Finding the shear strain between [110] and [001] at which SiC (zinc blende) has the wanted minimum direct gap

The question for SiC (zinc blende) is at which shear strain between [110] and [001] its minimum direct gap reaches 4.38 eV, within 0.01 eV. We answer it with LDA calculations in SIESTA 5.4.2. The setup allows runs at 0, +0.75, +1.5 and +2.25 % only, and nothing in between.

A first run at +0.75 % yields 4.49 eV. This is too high. A single run says nothing about which way the value moves, so we tried +2.25 % as well and got 4.38 eV. This is within the tolerance. The search ends at +2.25 %, with 4.38 eV, after two runs in total.